Lattice parameter c of TiWCN (R3m) as a function of pressure

For TiWCN (R3m), the pressure is sought at which the lattice parameter c equals 14.73 Å to within 0.01 Å. Each run uses PET-OMAD-S in UPET. The available settings are limited to 0, 3, 6 and 12 GPa.

The first run, at 0 GPa, gives 14.91 Å. Given that pressure usually shortens the lattice parameters and that the present value is too high, the next run uses 3 GPa. Its result is 14.86 Å. A straight line through the last two runs reaches the target at about 10.8 GPa. The nearest available setting is 12 GPa, which gives 14.73 Å. This run is within the tolerance, and the search concludes after three runs.